Screening crystals of space group P6_3mc that contain selenium by minimum direct gap

The search covers 11 crystals of space group P6_3mc that contain selenium and looks for a minimum direct gap of 0.89 eV ± 0.04 eV. Each candidate gets its own r2SCAN+D3(BJ) calculation in GPAW 26.7.0.

Earlier calculations give the volume per atom of each candidate:

```
candidate  volume per atom (Å³)
ZrSeS                      24.3
ZnHgSe2                    25.5
MoSeS                      19.0
GaInSeS                    25.4
WTeSe                      22.7
GaSe                       24.5
SnSe2                      26.3
ZrTeSe                     28.3
WSeS                       19.1
HfTeSe                     28.1
Al2TeSe                    28.1
```

The choice follows a trend seen in earlier results for crystals of space group P6_3mc that contain selenium. Those with a larger volume per atom mostly have a smaller minimum direct gap.

1. The first calculation treats ZrSeS and yields 1.53 eV.
2. That is too high, so the next candidate has a larger volume per atom: HfTeSe, at 28.1 Å³. It gives 0.91 eV.

This is the crystal sought. The search takes two runs in all.